Question: at which share of Zn replaced by Be does the density of ZnS (zinc blende) reach 3.11 g/cm³, within 0.09 g/cm³? Answered by calculations with PBE in ABINIT. The admissible settings are 0, 25, 50, 75 and 100 %, and no others.

Run 1 (75 %): 2.89 g/cm³. The value is too low. One run does not give the direction, so a second run follows at 100 %: 2.35 g/cm³. The step moved away from the target. Reversing, to 50 %, gives 3.35 g/cm³. Between 50 % and 75 % there is no further setting, and the target of 3.11 g/cm³ lies between their results. Neither result is within the tolerance. The best available is 75 %, which gives 2.89 g/cm³. Interpolating linearly gives an estimate of about 63 % for the target.